The question for SiGe7 (P-43m) is this: at which biaxial strain in the (110) plane does its maximum zone-centre phonon frequency without LO shift come to 377.1 cm⁻¹, within 2.0 cm⁻¹? Calculations with PBEsol in GPAW will tell us. The only settings at which we can run the calculation are -2, -1, 0, +1 and +2 %.

The search opens with a run at 0 %, which gives 380.6 cm⁻¹. This is too high, and a single run does not tell us which way to move, so we make a second run at -1 %. It gives 391.4 cm⁻¹. The direction was wrong, so we move to the other side, to +1 %, and find 376.3 cm⁻¹. This meets the target of 377.1 cm⁻¹ within the tolerance, which brings the search to an end. If we interpolate between the runs, the value of exactly 377.1 cm⁻¹ corresponds to about +0.81 %.